Finding the strain along [100] under uniaxial stress that gives Na2LaYO4 (C2/m) a chosen volume per atom

This search looks for the strain along [100] under uniaxial stress at which the volume per atom of Na2LaYO4 (C2/m) equals 14.91 Å³, to within 0.02 Å³. All runs are done with r2SCAN in VASP 6.6.1. A run can be set up at -3, -2, -1 and 0 %, but not at any other setting.

The first setting is -2 %, and it gives 14.69 Å³. The current result is too low, and stretching a crystal usually gives it more volume. The search therefore continues with -1 %, which gives 14.80 Å³. Drawing a straight line through the last two results puts the target near 0.0 %. The next run is at 0 %, the nearest setting available, and gives 14.92 Å³. This is within the tolerance, and the search ends after three runs.